Tuning the band gap of Si2GeSnO8 (Cmm2) by biaxial strain in the (001) plane

For Si2GeSnO8 (Cmm2), the biaxial strain in the (001) plane is varied until the band gap comes to 2.04 eV within 0.02 eV. Method: PBE, program: CP2K. Calculations can be carried out at -3, -2, -1 and 0 % and at no other settings.

Starting at −3 %, a value of 2.15 eV is found.

The first run was made at an end of the available range and gave a value that was too high, so only settings on one side remain. −1 % was run next and gave 1.93 eV.

The last two runs, joined by a straight line, put the target near −2.0 %. At −2 %, the nearest available setting, 2.03 eV is obtained.

This falls within the tolerance, so no further settings were tried.